# Search over biaxial strain in the (111) plane for a prescribed maximum zone-centre phonon frequency without LO shift of AlNi (CsCl type)

This section describes a search for the biaxial strain in the (111) plane at which the calculated maximum zone-centre phonon frequency without LO shift of AlNi (CsCl type) equals 296.71 cm⁻¹ within 0.90 cm⁻¹. All runs used PBE as implemented in VASP 6.6.1. Runs are available at 0, +1.5, +3 and +4.5 % and at no other settings.

The initial setting of 0 % results in 289.70 cm⁻¹. Since the first run was made at an extreme setting and the value obtained was too low, the remaining settings all lie on one side. Of these, +3 % is the next, and it gives 302.88 cm⁻¹. The last two values, joined by a straight line, point to about +1.6 %. Since +1.5 % is the closest available setting, it was used next and gives 296.71 cm⁻¹. This meets the target within the tolerance, and the search is therefore complete.